Candidates are drawn from 9 crystals of space group C2/m, and for each in turn the formation energy is calculated with PBE in CP2K. The aim is a value of -0.44 eV/atom, within 0.10 eV/atom.

The following table gives, for each candidate, the mean nearest-neighbour distance as found in earlier calculations.

```
candidate,mean nearest-neighbour distance (Å)
Y2Hf2O7,2.01
CrW7,2.71
Ta2MnSnO8,1.88
Na2AlCoO4,2.04
Sr4NbSbO8,2.20
Sr2NbRuO6,2.13
YSc2N3,2.28
Zr5C2N3,2.30
Sr2TaGaO6,2.11
```

Earlier results for crystals of space group C2/m show that those with a larger mean nearest-neighbour distance mostly have a higher formation energy. This guides the choice of candidate. The first candidate is Sr2TaGaO6, with a formation energy of -2.80 eV/atom. The value lies below the target, so CrW7, whose mean nearest-neighbour distance of 2.71 Å is larger, is calculated next, giving 0.05 eV/atom. The result exceeds the target. The next candidate is therefore Zr5C2N3, whose mean nearest-neighbour distance is smaller at 2.30 Å, and it yields -1.52 eV/atom. Outcome: no match found. The results gathered, taken together with the rule that steered the search, place the mean nearest-neighbour distance of the wanted crystal between 2.30 Å and 2.71 Å. No remaining candidate has a mean nearest-neighbour distance in that interval. Closest result: CrW7, with 0.05 eV/atom.